Goal: among 14 crystals that contain cadmium, one with a band gap of 4.1 eV, within 0.2 eV. Candidates run one by one with r2SCAN in VASP. Relaxation of the structures was done earlier, with PBEsol.

Each candidate with its known mean atomic mass:

| candidate | mean atomic mass (u) |
|---|---|
| Sr2CdPt2 (Immm) | 135.56 |
| Cd3Se2S (Imm2) | 87.87 |
| Mg3CdF8 (Cmmm) | 28.11 |
| ZnCdTe2 (P3m1) | 108.25 |
| V6CdGe (Pm-3) | 61.34 |
| CdPbO3 (cubic perovskite) | 73.52 |
| MgCd4O5 (Cm) | 55.39 |
| Zn3CdS4 (P3m1) | 54.60 |
| ZnCdO2 (P-4m2) | 52.45 |
| Cd4Ni (Im-3m) | 101.67 |
| LiCdPO4 (Pnma) | 30.62 |
| Cd2Fe3Co3C2 (P4mm) | 59.32 |
| V2ZnCdO7 (C2/m) | 35.61 |
| Cd2TeS (R3m) | 96.12 |

In earlier results for crystals that contain cadmium, the band gap is mostly smaller when the mean atomic mass is higher. This is used to pick candidates. Run 1 is Mg3CdF8, with band gap at 5.7 eV. To bring the result down, Cd2Fe3Co3C2 was tried, having a higher mean atomic mass of 59.32 u. It gives 0.0 eV. By a straight line through the last two points, the target lies near 36.87 u in mean atomic mass. V2ZnCdO7 (35.61 u) is nearest and gives 2.5 eV. The result is too low, so LiCdPO4 follows, its mean atomic mass lower at 30.62 u. Result 4.0 eV. It is within tolerance, so this is the crystal sought.